The question is which of 14 crystals of space group F-43m has a formation energy of -0.65 eV/atom, within 0.10 eV/atom. I calculate the formation energy with optB88-vdW in SIESTA 5.4.2, one candidate at a time. The mean nearest-neighbour distance of each candidate is known from earlier calculations and appears in the table below.

| candidate | mean nearest-neighbour distance (Å) |
|---|---|
| Sc4ZnCdO8 | 2.10 |
| NiAgAu2 | 2.76 |
| LiMgPdSn | 2.83 |
| AgAu2Pd | 2.82 |
| KSrZrNbO6 | 2.19 |
| ZnGa4CdO8 | 2.03 |
| Mg4SiSnO8 | 1.90 |
| LiMgAgSn | 2.93 |
| LaScIr4 | 2.83 |
| MgAgPdSn | 2.89 |
| Mg4SiPbO8 | 1.92 |
| YScIr4 | 2.80 |
| ZnAl4CdO8 | 1.96 |
| SrLiZrNbO6 | 2.18 |

Among crystals of space group F-43m, a larger mean nearest-neighbour distance mostly goes with a higher formation energy, according to earlier results. That guides which candidate I try.

1. My first calculation is for MgAgPdSn and gives -0.38 eV/atom.
2. Too high, so I move to a smaller mean nearest-neighbour distance. YScIr4 has 2.80 Å and comes out at -0.84 eV/atom.
3. Too low, so I move to a larger mean nearest-neighbour distance. LiMgPdSn has 2.83 Å and comes out at -0.59 eV/atom.

It falls within the tolerance, so this crystal is the one, found after three runs.